The aim is to find the thickness of a film with (010) faces at which the mean nearest-neighbour distance of NiSb2 (Pnnm) reaches 2.5274 Å, within 0.0007 Å. This is determined from PBE calculations in VASP. Only the following settings can be computed: 6.4, 9.6, 12.7 and 15.9 Å.

The search begins at 15.9 Å, which gives 2.5304 Å. The first run used the setting at one end of the range. Its value was too high. Only settings on one side are left, so 12.7 Å is next. It gives 2.5274 Å. The result lies close enough to the target of 2.5274 Å, so no further run is needed.